Calculations with rigid-ion Morse in LAMMPS are used to find at which pressure the volume per atom of Si2GeSnO8 (Immm) equals 9.296 Å³, within 0.020 Å³. Calculations are available only at 0, 3, 6, 9 and 12 GPa.

At 0 GPa, the first calculation gives 9.480 Å³. So far the value is too high. It is known that pressure lowers the volume per atom, and this points to 3 GPa as the next setting. The calculation there gives 9.380 Å³. By a linear estimate from the last two runs, the target lies at about 5.5 GPa. The closest setting that can be used is 6 GPa, and it gives 9.286 Å³. The target is reached within the tolerance, and the search finishes here.